This section looks for the biaxial strain in the (010) plane at which the density of TiMoN2O2 (C2/m) comes to 4.499 g/cm³ (to within 0.006 g/cm³). The calculations use PBEsol in VASP 6.6.1. Only the settings -1, -0.5, 0, +0.5 and +1 % are available for calculation.

At -0.5 %, the starting point, the result is 4.580 g/cm³. So far the result is too high. Given that stretching a crystal usually lowers its density, the setting on the side indicated is 0 %, and it yields 4.549 g/cm³. Drawing a straight line through the last two results, we expect the target at about +0.81 %. The nearest setting we can use is +1 %. It gives 4.487 g/cm³. As the target lies between the results for 0 % and +1 %, a run at +0.5 %, between them, comes next. It gives 4.518 g/cm³. The search ends without a setting that fits. Between +0.5 % and +1 %, which sit next to each other among the available settings, the results bracket 4.499 g/cm³ but both miss the tolerance. The nearer one is +1 %, giving 4.487 g/cm³, and a straight-line estimate places the target at about +0.81 %.